Which of 15 crystals of three elements reaches a band gap of 1.7 eV, within 0.3 eV? To answer this, the band gap is calculated with PBE0@PBE in GPAW 26.7.0, one candidate after another. Structural relaxation had been performed earlier with r2SCAN, and the resulting crystal structures were used as they were.

Already known for each candidate is the mean atomic mass, which the following table lists.

```
candidate	structure	mean atomic mass (u)
ZrHfO4	I4_1/a	56
Mg2In2O5	P6_3/mmc	40
NaZnF3	Pnma	29
NaLi2Sb	Heusler	40
Cd2TeSe	P-4m2	108
HfPbO3	cubic perovskite	87
AlIn2N3	I-4m2	50
Zn7HgTe8	Pm	105
Si3SnO8	C2/m	28
K2PdBr4	P4/mmm	72
KClO3	P2_1/m	25
Si7GeC8	Cm	23
CsClO4	F-43m	39
MgSO4	Cmcm	20
Zr7N4O8	P-1	43
```

The choice of candidates is guided by earlier results for crystals of three elements, in which the band gap is mostly smaller where the mean atomic mass is higher.

Starting with K2PdBr4, the calculation gives a band gap of 3.3 eV. With the value too high, the next choice is HfPbO3, which has a higher mean atomic mass of 87 u and gives 4.2 eV. With HfPbO3, the result moves away from the target rather than towards it, indicating that the mean atomic mass is not the whole story. The search continues with the remaining candidates. With the value too high, the next choice is Cd2TeSe, which has a higher mean atomic mass of 108 u and gives 1.9 eV. The target is met by Cd2TeSe, whose value of 1.9 eV was reached after three runs.